# Search over biaxial strain in the (001) plane for a prescribed volume per atom of Cd3TeSeS (Imm2)

The aim here is to find the biaxial strain in the (001) plane for which Cd3TeSeS (Imm2) has a volume per atom of 30.038 Å³, to within 0.030 Å³. Calculations were carried out with GPAW at the PBE level. Runs are available at -1, 0, +1 and +2 % and at no other settings.

At 0 %, the calculated value is 30.236 Å³.

Given that stretching a crystal usually gives it more volume, and that the value found so far is too high, the search continues at -1 %. The result there is 30.043 Å³. With the target of 30.038 Å³ now matched within the tolerance, the search ends after two runs.